Here we search 12 crystals of four elements for one whose maximum zone-centre phonon frequency without LO shift comes to 384 cm⁻¹ within 50 cm⁻¹. Calculations with PBEsol in the unnamed code are run for one candidate at a time. Before starting, it helps to look at the mean nearest-neighbour distance of the candidates, which earlier calculations have already provided.

```
candidate           mean nearest-neighbour distance (Å)
Ta2VRu2N5 (P-6m2)                                  2.09
Y2ScAg3O6 (C2/m)                                   2.08
LiAgAuSn (F-43m)                                   2.83
SrSc2NbO6 (R32)                                    2.00
In2Cu2SnSb (P-4m2)                                 2.75
HfMnIrGe (F-43m)                                   2.65
Mg2GaIn3O8 (R-3m)                                  2.05
Sc2GaInO6 (P-6m2)                                  2.03
HfTiAsC (P3m1)                                     2.31
YAg2B2C (I4/mmm)                                   1.95
InCuC2O6 (R-3)                                     1.47
GaBiTeO6 (P312)                                    2.00
```

A useful guide here comes from earlier results for crystals of four elements. In these, a larger mean nearest-neighbour distance is mostly found together with a lower maximum zone-centre phonon frequency without LO shift, and we chose candidates accordingly.

The calculation for GaBiTeO6, the first candidate, gives 676 cm⁻¹. The result is above the target. Following the rule of thumb, we turn to a larger mean nearest-neighbour distance and try HfTiAsC (2.31 Å), which gives 591 cm⁻¹. That lies above the target, so we move to HfMnIrGe, which has a larger mean nearest-neighbour distance of 2.65 Å. The calculation gives 229 cm⁻¹. At this point the search comes to an end. The rule and the results so far call for a mean nearest-neighbour distance between 2.31 Å and 2.65 Å, but every candidate still untried lies outside that range. The closest value obtained was 229 cm⁻¹, for HfMnIrGe.